Among 11 crystals that contain cadmium, we seek one with a shear modulus of 27 GPa ± 1 GPa, computing candidates in turn with MACE-MPA-0 using MACE 0.3.16. Previously calculated formation energies of the candidates are given below.

```
candidate              formation energy (eV/atom)
Mg3CdSn2O8 (Imm2)                           -2.19
Cd2Ge2Sb3P (C2)                              0.00
YCd4SbS4 (P4/mmm)                           -0.63
CdPtPb (half-Heusler)                       -0.22
Zn2Cd2SO3 (P4/mmm)                          -0.98
Mg3ZnCd2O6 (Cm)                             -2.01
Li4Cd2SiGeO8 (Pm)                           -2.11
MnCdTe2 (P-3m1)                             -0.22
MgCd6O7 (C2/m)                              -1.37
MgZn3Cd2O6 (C2)                             -1.61
TiCdSeO2 (P4/mmm)                           -1.70
```

Guided by earlier results, in which crystals that contain cadmium with a higher formation energy mostly show a lower shear modulus, the search proceeds accordingly.

First, TiCdSeO2 is calculated: 49 GPa. Too high. A higher formation energy is needed, so YCd4SbS4 (formation energy -0.63 eV/atom) is calculated, giving 19 GPa. Joining the last two results by a straight line gives a formation energy of about -0.92 eV/atom for the target. Zn2Cd2SO3, with -0.98 eV/atom, is nearest and gives 37 GPa. No untried candidate has a formation energy between -0.98 eV/atom and -0.63 eV/atom, the interval implied by the results so far and by the rule guiding the search. The search therefore ends without a match. The closest result is 19 GPa, for YCd4SbS4.